Consider Li2MgMn3O8 (R-3m). Calculations with PBEsol in VASP are used to find the strain along [0001] under uniaxial stress at which its density equals 4.096 g/cm³, to within 0.006 g/cm³. In this exercise the calculations can be carried out only at the settings -2.4, -1.2, 0, +1.2 and +2.4 %, so the answer must be chosen from among these values.

Starting at 0 %, we find 4.033 g/cm³.

At this stage the value is too low. It is known that stretching a crystal usually lowers its density, and so the setting -2.4 % should bring the value closer to the target. The run gives 4.096 g/cm³.

That is close enough to 4.096 g/cm³ to meet the tolerance, and the search is therefore finished.